## Search among films that contain indium by electron affinity

Among 11 films that contain indium, the aim is an electron affinity of 4.27 eV within 0.05 eV. Candidates are calculated one after another with r2SCAN in GPAW. Listed below is the band gap for each candidate, as found in earlier calculations.

```
candidate          crystal structure    film  band gap (eV)
InN(110)                 zinc blende  10.6 Å           0.55
InCl(001)                       Cmcm  15.8 Å           1.80
GaIn3Sb2As2(010)                  Cm  11.0 Å           0.78
Ga2InSbAs2(11-20)               P3m1   6.4 Å           0.57
AlInAsP(100)                  Pmn2_1   8.2 Å           1.72
In5Sb3P2(100)                   Imm2   8.9 Å           1.28
AlInSbP(11-20)                   R3m  10.7 Å           1.11
Ga2InSb3(100)                  I-4m2   6.6 Å           0.25
GaInSb2(11-20)                   R3m   8.9 Å           0.89
InP(11-20)                  wurtzite   4.2 Å           2.28
In2O3(001)                      C2/m  19.8 Å           1.36
```

Guiding the choice is a trend seen in earlier results for films that contain indium: a larger band gap mostly goes with a smaller electron affinity. First comes GaInSb2(11-20), whose electron affinity comes out as 3.92 eV. With the value below the target, InN(110) is tried next for its smaller band gap of 0.55 eV. The result is 4.78 eV. Next is GaIn3Sb2As2(010), with a band gap of 0.78 eV, closest among the remaining candidates to the estimate of 0.75 eV from a straight line through the last two results. It gives 4.14 eV. The last two results, joined by a straight line, point to a band gap of about 0.73 eV. Taking Ga2InSbAs2(11-20) (0.57 eV), the closest remaining, gives 4.58 eV. For a target of 4.27 eV, the expected band gap range is 0.57 eV to 0.78 eV, given the results so far and the rule that steered the search. Among the candidates not yet tried, none lies in it. The closest computed value is 4.14 eV, belonging to GaIn3Sb2As2(010).